For K (bcc), the pressure is changed until the lattice parameter a is 4.7825 Å, within 0.0400 Å. All runs are done with PBEsol in the unnamed code. Only the values 0, 1, 2 and 3 GPa can be sampled in the calculations.

The first run, at 0 GPa, gives 5.2172 Å. The last value was too high. It is known that pressure usually shortens the lattice parameters. This points to 1 GPa as the next setting. The run gave 4.8988 Å. The value moved toward the target but did not reach it. The next run goes further, to 3 GPa. It gives 4.5824 Å. The last two runs, joined by a straight line, point to about 1.7 GPa. At 2 GPa, the nearest available setting, the result is 4.7140 Å. We found no setting that fits. 1 GPa and 2 GPa are neighbouring settings, and their results bracket the target of 4.7825 Å. Both fall outside the tolerance. 2 GPa gives the closest value, 4.7140 Å. A straight line between the two results meets the target at about 1.6 GPa.